# Crystals of space group P-4m2 screened by mean nearest-neighbour distance

One candidate at a time, PET-OMat-S+D3(BJ) calculations in UPET give the mean nearest-neighbour distance of 14 crystals of space group P-4m2 until one reaches 2.5041 Å, within 0.0300 Å.

Candidates with their known mean atomic mass:

| candidate | mean atomic mass (u) |
|---|---|
| Zn2TeSe | 84.3 |
| GaInN2 | 53.1 |
| ZrHfS4 | 66.3 |
| ZrHfO4 | 55.6 |
| Zn2TeS | 72.6 |
| NbAlO4 | 30.6 |
| InAlSb2 | 96.3 |
| ZnCdO2 | 52.4 |
| GaInP2 | 61.6 |
| AlBAs2 | 46.9 |
| ZnCdTe2 | 108.2 |
| Hg2TeSe | 151.9 |
| Cd2TeSe | 107.8 |
| GaInSb2 | 107.0 |

In earlier results on crystals of space group P-4m2, mean atomic masses and mean nearest-neighbour distances mostly rise together: a higher mean atomic mass, a larger mean nearest-neighbour distance. That guides the choice. First up: AlBAs2. Result: 2.2167 Å. Too low. A crystal with a higher mean atomic mass comes next: Zn2TeS, at 72.6 u. It gives 2.4370 Å. Joining the last two results by a straight line points to a mean atomic mass of roughly 80.4 u. Zn2TeSe lies nearest with 84.3 u and yields 2.5160 Å. With this result, the crystal sought is identified.